This search looks for the strain along [001] under uniaxial stress giving ZrTi3N4 (C2/m) a transverse strain of 0.42 %, with a tolerance of 0.04 %. Each run is a WC calculation in SIESTA. We can run at -1.5, -0.75, +0.75 and +1.5 % and at no other settings.

At +1.5 % the calculation returns -0.37 %. Because a crystal that is stretched in one direction usually shrinks across it, and the current value is too low, -0.75 % is the setting to try next. It gives 0.20 %. Drawing a straight line through the last two points puts the target near -1.62 %. We run the nearest available setting, -1.5 %, and get 0.40 %. That is within the tolerance of the target, so the search stops here after three runs.